# Strain along [0001] under uniaxial stress and the uniaxial stress of Ba2MnSnO6 (P-3m1): locating a target value

Find the strain along [0001] under uniaxial stress for which the uniaxial stress of Ba2MnSnO6 (P-3m1) equals -2.15 GPa, within 0.20 GPa. The calculations use PBE and run in VASP. The allowed settings are -1, -0.5, +0.5 and +1 %. We cannot run a calculation at any other setting.

The first setting is +1 %. The value there is 2.02 GPa.

The value so far is too high. We know that more stretching needs more tensile stress. So the next setting is -0.5 %, on the side this points to. It gives -1.03 GPa.

By a linear estimate, the target is reached at about -1.05 %. We take -1 %, the nearest setting. The run gives -2.08 GPa.

The result lies within the tolerance. We are done after three runs.